Which of 12 films that contain strontium has an electron affinity of 1.252 eV, within 0.090 eV? The electron affinity is calculated with HSE06@PBE in GPAW, one candidate at a time. All calculations used structures relaxed earlier with PBEsol. The band gap of each candidate, known from earlier calculations, is listed below.

| candidate | crystal structure | film | band gap (eV) |
|---|---|---|---|
| Rb3Sr3Se2C3O7F3(11-20) | – | 8 Å, Se at the surface | 3.64 |
| BaSrO4(100) | Pmn2_1 | 5.1 Å | 3.87 |
| Sr3AlN3(0001) | P6_3/m | 13.3 Å | 1.55 |
| Sr2Ca2SiGe(100) | Pmn2_1 | 9.8 Å | 0.59 |
| SrSiN2(010) | P2_1/c | 10.9 Å | 3.19 |
| KSr2AsI2(11-20) | P-6m2 | 9.0 Å | 1.37 |
| Sr2MgB2S6(100) | C2/m | 4.8 Å | 3.02 |
| SrLaGaO4(100) | I4mm | 9.6 Å | 4.10 |
| Sr2MgH5I(10-10) | – | 9 Å, I at the surface | 3.02 |
| SrBiSbO6(11-20) | P312 | 10.9 Å | 2.77 |
| SrF2(010) | Pnma | 3.8 Å | 8.89 |
| SrSnS3(010) | Pnma | 3.9 Å | 3.73 |

Within films that contain strontium, earlier results show band gap and electron affinity mostly moving in opposite directions, a larger band gap with a smaller electron affinity. This guides the search.

The search starts with Rb3Sr3Se2C3O7F3(11-20), which gives 2.006 eV. This is too high, so the next candidate has a larger band gap: SrLaGaO4(100), with 4.10 eV. It gives 1.521 eV. Too high. Next is a crystal with a larger band gap: SrF2(010), at 8.89 eV. It gives 1.283 eV. That is close enough to the target, and this crystal is the one looked for.